Finding a crystal with a target formation energy among crystals of space group R3 that contain bismuth

Among 8 crystals of space group R3 that contain bismuth, we look for a formation energy of -0.076 eV/atom within 0.010 eV/atom, calculating one candidate after another with PET-OMat-S in UPET 0.3.1. For each candidate, the mean nearest-neighbour distance is known from earlier calculations and is shown below.

```
candidate   mean nearest-neighbour distance (Å)
InAu4Bi                                   2.914
MgTiBi2S6                                 2.523
Pt4Bi5P3                                  2.563
TiNiBi2S6                                 2.458
TiNiBi2Te6                                2.792
Pt4BiSb7                                  2.715
Pt4Bi3Sb5                                 2.737
Pt4Bi7Sb                                  2.786
```

For crystals of space group R3 that contain bismuth, earlier results link a larger mean nearest-neighbour distance to a higher formation energy in most cases. Candidates are picked with this in mind.

The calculation for Pt4Bi5P3, the first candidate, yields a formation energy of -0.255 eV/atom. To raise the value, the next candidate has a larger mean nearest-neighbour distance. This is Pt4Bi3Sb5 at 2.737 Å, giving -0.348 eV/atom. The result for Pt4Bi3Sb5 moved away from the target, against the rule of thumb, so the mean nearest-neighbour distance is not all that counts. The search continues. Since the value is below the target, we turn to InAu4Bi, with a larger mean nearest-neighbour distance of 2.914 Å. It returns -0.077 eV/atom. With this, the crystal that was looked for is found.